The task is to find the biaxial strain in the (001) plane that brings the maximum zone-centre phonon frequency without LO shift of AlIn2SbP2 (I-4m2) to 351.60 cm⁻¹ within 0.80 cm⁻¹. To this end, calculations were performed with PBE in VASP. Calculations can be carried out only at the following settings: -0.75, 0, +0.75 and +1.5 %.

The initial run was made at 0 % and produced 363.03 cm⁻¹. This value is too high, and a single run does not show in which direction to proceed. A second run was therefore made at +0.75 %, giving 357.64 cm⁻¹. A linear estimate from the last two results places the target at about +1.59 %. The run was made at +1.5 %, the closest setting available, and yielded 352.12 cm⁻¹. This value agrees with the target of 351.60 cm⁻¹ within the tolerance, and the search ends here.